The question here is which of 10 crystals of two elements reaches a band gap of 3.288 eV, within 0.100 eV. Candidates are calculated one after the other with PW91, using FLEUR. The calculations use structures that had first been relaxed with PBEsol. The following table shows the mean atomic mass of all candidates, known in advance.

| candidate | mean atomic mass (u) |
|---|---|
| SrH2 (fluorite) | 29.9 |
| KBr (rock salt) | 59.5 |
| CoSi2 (Cmce) | 38.4 |
| ScAs (rock salt) | 59.9 |
| AlN (zinc blende) | 20.5 |
| In2Ni (I4/mcm) | 96.1 |
| Ta3Ag (Cu3Au type) | 162.7 |
| FeF2 (rutile) | 31.3 |
| MgSe (zinc blende) | 51.6 |
| WMo (Cmmm) | 139.9 |

Among crystals of two elements, earlier results suggest that the band gap mostly falls as the mean atomic mass rises. The search uses this to choose the next candidate.

The first candidate is CoSi2, and its band gap comes out as 0.000 eV.

Too low, so the next choice is AlN, whose mean atomic mass is lower (20.5 u). The result is 3.352 eV.

This crystal meets the target of 3.288 eV, which ends the search.